**Picking out one of the crystals of space group P3m1 by its mean nearest-neighbour distance**

The task here is to pick out, from 11 crystals of space group P3m1, one with a mean nearest-neighbour distance of 1.976 Å to within 0.030 Å. The mean nearest-neighbour distance is calculated one crystal after another, using WC in SIESTA. The mean atomic mass is already known for each candidate:

```
candidate,mean atomic mass (u)
MgZn5Te3Se3,80.9
LaY2ScO6,45.8
TaWN,126.3
Al2GaAs3,58.1
Si5Ge2C3,32.2
GaAlN2,31.2
Ge5C,62.5
ZrTiMo4N6,50.6
ZnHgSeS,94.3
MgCdSe2,73.7
MgZnCdTe3,97.5
```

Earlier results for crystals of space group P3m1 show that those with a higher mean atomic mass mostly have a larger mean nearest-neighbour distance as well. That guides which candidate to try. I started with LaY2ScO6, which gives a mean nearest-neighbour distance of 2.234 Å. Too high. Going to a lower mean atomic mass, I picked GaAlN2 (31.2 u), which gives 1.915 Å. A linear estimate from the two most recent results suggests a mean atomic mass of approximately 34.0 u. The nearest remaining candidate is Si5Ge2C3, with 32.2 u, which yields 2.102 Å. Nothing found after three runs. The goal was 1.976 Å, and the results point to a mean atomic mass somewhere between 31.2 u and 32.2 u. No candidate left to try sits in that range. The nearest value came from GaAlN2, with 1.915 Å.